**Which of the crystals of space group R3 reaches the wanted formation energy**

Which of 8 crystals of space group R3 has a formation energy of -0.5964 eV/atom, within 0.0700 eV/atom? The candidates were calculated one at a time with PBEsol in VASP 6.6.1 to answer this.

Earlier calculations give the volume per atom of every candidate, and these values are collected in the following table.

| candidate | volume per atom (Å³) |
|---|---|
| K6NbSbSe8 | 31.4 |
| FeCo6RuSi8 | 10.9 |
| Rh3IrSb4Se4 | 19.6 |
| TiCd2SnO6 | 12.4 |
| ZnSnBi2O6 | 13.4 |
| MgZnSiGeO6 | 9.4 |
| Si5Ge7 | 21.5 |
| Ti2GaCuO6 | 10.1 |

For crystals of space group R3, previous results indicate that the formation energy is mostly higher when the volume per atom is larger, and the search made use of this.

The first candidate is FeCo6RuSi8, whose formation energy comes out as -0.6929 eV/atom. To raise the value, the search moves to a larger volume per atom and takes TiCd2SnO6 (12.4 Å³), which gives -1.9169 eV/atom. The value for TiCd2SnO6 runs counter to the rule of thumb and moves away from the target, so the volume per atom alone does not settle the matter, and the search continues. As the result falls short of the target, Si5Ge7, with a larger volume per atom of 21.5 Å³, is calculated next and gives 0.0222 eV/atom. A linear estimate based on the last two results suggests a volume per atom of about 18.6 Å³. The nearest remaining candidate is Rh3IrSb4Se4, at 19.6 Å³, with a result of -0.5717 eV/atom. That matches -0.5964 eV/atom within the tolerance, so this crystal is the one being looked for.